This search goes through 11 crystals of three elements to find one with a longitudinal speed of sound of 2.944 km/s, within 0.200 km/s. Candidates are calculated one by one with AM05, using VASP 6.6.1. The table below lists the volume per atom for each candidate. These values come from earlier calculations.

| candidate | structure | volume per atom (Å³) |
|---|---|---|
| TiPdGe | half-Heusler | 16.93 |
| Zn2SO | P-4m2 | 15.28 |
| CdHg3Te4 | P-43m | 34.97 |
| HfGeO4 | I-4m2 | 12.36 |
| AlGa2Sb3 | I-4m2 | 29.03 |
| KAg2Sb | Heusler | 22.82 |
| Be4Te3O | P-43m | 17.39 |
| SrMgTe2 | P4/mmm | 31.99 |
| BaTiO3 | cubic perovskite | 12.72 |
| AlRu2Ge | P4/mmm | 13.16 |
| TiPN3 | Amm2 | 12.73 |

Earlier results for crystals of three elements show that those with a larger volume per atom mostly have a lower longitudinal speed of sound. This rule guides the choice of the next candidate. The first candidate is TiPN3. Its longitudinal speed of sound comes out as 9.264 km/s. The value exceeds the target, so a crystal with a larger volume per atom comes next. For CdHg3Te4, with 34.97 Å³, the result is 2.828 km/s. The value is within the tolerance. This crystal is therefore the one sought, and the search ends after two runs.